## A crystal of the required ionisation energy among films that contain cadmium

Out of 10 films that contain cadmium, the aim was to find one with an ionisation energy of 5.63 eV, allowing 0.10 eV. Candidates were calculated one after another with HSE06@PBE in GPAW. All crystal structures had been relaxed beforehand with PBEsol. Earlier calculations had given the band gap for every candidate. These values are collected in the following table.

```
candidate         crystal structure    film  band gap (eV)
MgCdF4(100)                    Cmmm  13.9 Å          5.184
Zn2CdSe3(10-10)              P6_3mc   7.1 Å          2.406
MgZn2CdS4(11-20)               P3m1   9.8 Å          3.365
CdPbSeS(11-20)                  R3m   4.0 Å          2.461
Zn2CdHgS4(11-20)               P3m1   3.9 Å          3.455
Cd2HgSe2S(100)                 Imm2   6.4 Å          1.996
ZnCdHgTe3(100)                 Imm2   6.7 Å          1.874
MgZnCdO3(010)                    Cm  10.0 Å          2.850
CdSO4(100)                   Pmn2_1  13.0 Å          4.898
CdPbSe2(100)                 Pmn2_1   8.1 Å          1.818
```

For films that contain cadmium, earlier results indicated that a larger band gap mostly went with a higher ionisation energy. We used this to choose among the candidates.

1. The search started with Cd2HgSe2S(100). Its ionisation energy was 6.11 eV.
2. The last value exceeded the target, so CdPbSe2(100), with its smaller band gap of 1.818 eV, was calculated next, giving 5.60 eV.

With the value inside the tolerance around the target of 5.63 eV, this crystal was the answer, found after two runs.